Finding the share of Zn replaced by Mg at which ZnSe (zinc blende) reaches a target lattice parameter a

The question: at which share of Zn replaced by Mg does the lattice parameter a of ZnSe (zinc blende) reach 5.8191 Å, within 0.0100 Å? We answer it with PBEsol calculations in VASP. The available settings are 0, 25, 50, 75 and 100 %. No other values can be run.

We start at 75 %. The result is 5.8628 Å. Too high. With one point the direction is unclear. A second run at 100 % gives 5.9364 Å.

A straight line through the last two runs reaches the target at about 60 %. The nearest available setting is 50 %. It gives 5.7880 Å. The neighbours 50 % and 75 % enclose the target of 5.8191 Å. Still, neither result is within the tolerance. The best available setting is 50 %, with 5.7880 Å. A linear estimate places the target at roughly 60 %.

For reference, the full list of runs follows. They are in the order they were done.

```
share replaced (%)	a (Å)
75	5.8628
100	5.9364
50	5.7880
```